This search goes through 16 crystals that contain tungsten to find one with a maximum zone-centre phonon frequency without LO shift of 609 cm⁻¹, within 20 cm⁻¹. The maximum zone-centre phonon frequency without LO shift is calculated with MACE-MPA-0 in MACE, one candidate at a time. Before starting, here is the mean atomic mass of each candidate, which is already known.

```
candidate         mean atomic mass (u)
TaCrWN3 (P-6)                    76.47
Hf4WC5 (R-3m)                    95.79
TiCo4W (F-43m)                   77.91
NbW5 (Cmmm)                     168.68
TiWSi2Ge2 (C2)                   72.19
CoRu2W (P4/mmm)                 111.23
NbWMo2Ge8 (Pmmm)                 87.47
W3MoC4 (Imm2)                    86.94
Nb4WC2N3 (P-6m2)                 62.15
WMo2Si6 (C222)                   60.47
WAs2 (I4/mmm)                   111.23
MnW3 (Pm-3n)                    151.61
NbAl6W (Cmmm)                    54.83
WTeO6 (Cmmm)                     50.93
CoIrRuW (Pmmm)                  134.02
Hf2Ti2WN5 (Imm2)                 70.66
```

Among crystals that contain tungsten, those with a higher mean atomic mass have mostly shown a lower maximum zone-centre phonon frequency without LO shift in earlier results. That rule guides the choice here.

The first candidate is TiCo4W, and its maximum zone-centre phonon frequency without LO shift comes out as 356 cm⁻¹.

Because the result is too low, we choose WTeO6, whose mean atomic mass of 50.93 u is lower. Its result is 921 cm⁻¹.

From the last two results, a linear estimate points to a mean atomic mass of roughly 65.83 u. We try Nb4WC2N3, whose mean atomic mass of 62.15 u is nearest, and obtain 603 cm⁻¹.

Here we have found the crystal we wanted, after three runs.